The aim was to find the share of Cd replaced by Hg at which CdSe (wurtzite) attained a lattice parameter a of 4.3379 Å within 0.0020 Å. Calculations were performed with SevenNet-0+D3(BJ) in SevenNet. Only the settings 0, 25, 50, 75 and 100 % were available for the calculations.

The first run, at 0 %, gave 4.3306 Å.

An extreme setting was used first, and its result was too low. This left settings on one side only. Of these, 50 % was calculated next, with a result of 4.3492 Å.

A linear estimate from the last two runs placed the target near 20 %. The run at 25 %, the closest available setting, yielded 4.3392 Å.

This value fell within the tolerance, so the search was concluded after three runs.